The aim was to find the biaxial strain in the (001) plane at which the band gap of Ca3PCl3 (Pm-3m) reached 1.56 eV, within 0.01 eV. Each run was a PBEsol calculation in FLEUR. No runs were possible at settings other than -3, -1.5, 0, +1.5 and +3 %.

The search began at 0 %, which gave 1.66 eV. Since the result was too high and a single run did not show the direction, −1.5 % was tried next. The value there was 1.57 eV. Since this lay within the tolerance, the search was complete.